The target is a lattice parameter a of 5.7822 Å for BaSrZrHfO6 (P2/m), within 0.0050 Å, and the setting to be found is the pressure. All runs use r2SCAN in VASP 6.6.1. Only the settings 0, 2, 4, 6 and 8 GPa can be used for the calculations.

At 2 GPa, the first calculation gives 5.8289 Å. The value so far is too high. Since pressure usually shortens the lattice parameters, the next run moves to 6 GPa, which gives 5.7799 Å. That result is close enough to 5.7822 Å, and the search stops.